We seek the biaxial strain in the (0001) plane at which the volume per atom of InBPN (P3m1) reaches 13.69 Å³ within 0.03 Å³, using calculations with PET-MAD-S 1.6+D3(BJ) in UPET. Runs exist for -2.4, -1.6, -0.8 and 0 % and for no other setting.

We start at −0.8 %, which gives 13.52 Å³.

The result is too low. It is known that stretching a crystal usually gives it more volume, which points to 0 %. The run at 0 % gives 13.70 Å³.

The target of 13.69 Å³ is thus met within tolerance, after two runs.